Among 12 crystals of space group Fm-3m that contain oxygen, we look for one with an effective electron mass of 0.73 mₑ within 0.02 mₑ. PBEsol calculations in FLEUR MaX-R8.1 handle one candidate after the other. A prior relaxation with r2SCAN provides the crystal structures for these calculations.

The table below shows the band gap of each candidate, as found in earlier calculations.

```
candidate,band gap (eV)
Ba2TaAsO6,2.3
LaTaSn2O6,1.2
Ca2ZrTiO6,2.4
Cs2NbSbO6,1.4
Mg2TaAlO6,1.7
Ca2SiGeO6,2.2
Sr2SiGeO6,1.3
ScTaSn2O6,1.8
HfTiPb2O6,2.4
Ba2TaAlO6,3.6
Ba2ZrTiO6,2.3
Ca2TaAlO6,3.6
```

In earlier results, crystals of space group Fm-3m that contain oxygen whose band gap is larger mostly show an effective electron mass that is larger. The choice of candidates relies on this.

Ca2SiGeO6 comes first and gives an effective electron mass of 0.30 mₑ.

Too low, so we choose Ca2TaAlO6, whose band gap is larger at 3.6 eV. Its result is 0.74 mₑ.

This crystal reaches the target of 0.73 mₑ within the tolerance, and the search stops.